**Identification of a crystal with a specified maximum atomic spin moment among crystals that contain carbon**

Among 15 crystals that contain carbon, one with a maximum atomic spin moment of 0.9 μB, within 0.1 μB, is sought. The maximum atomic spin moment is calculated for one candidate at a time at the PBE level with CP2K 2026.2. The density of states near the Fermi level of each candidate, as known from earlier calculations, is listed in the following table.

```
candidate   structure  DOS within 0.2 eV of the Fermi level (states/eV per atom)
Cr4CN3           Cmmm                                                      0.809
CrMoC2         P4/mmm                                                      0.416
NbCrC2         P4/mmm                                                      0.486
MnCrC2O6          R-3                                                      0.340
Ti2Nb3C2N3       Amm2                                                      0.606
HgRu3C          Pm-3m                                                      1.284
Sc3V3Tl2C2      P-4m2                                                      0.538
Ta2CrC3          Immm                                                      0.260
MnPC             Pmm2                                                      0.423
HfCr2CN2         P3m1                                                      0.472
CrW2As2C         Amm2                                                      0.641
VSi4SnC4         P3m1                                                      0.313
FeCo2SnC       P4/mmm                                                      0.547
HfCrCN         P4/mmm                                                      0.344
Co3PbC          Pm-3m                                                      0.666
```

In previous results for crystals that contain carbon, the density of states near the Fermi level and the maximum atomic spin moment tend to move in opposite directions, so a higher density of states near the Fermi level is taken to indicate a smaller maximum atomic spin moment when candidates are selected.

Calculation of the first candidate, CrMoC2, gives 2.2 μB.

As the result is too high, Co3PbC is calculated next, its density of states near the Fermi level of 0.666 states/eV per atom being higher. It yields 0.9 μB.

With this value, the target of 0.9 μB is reached, and this crystal was taken as the answer after two runs.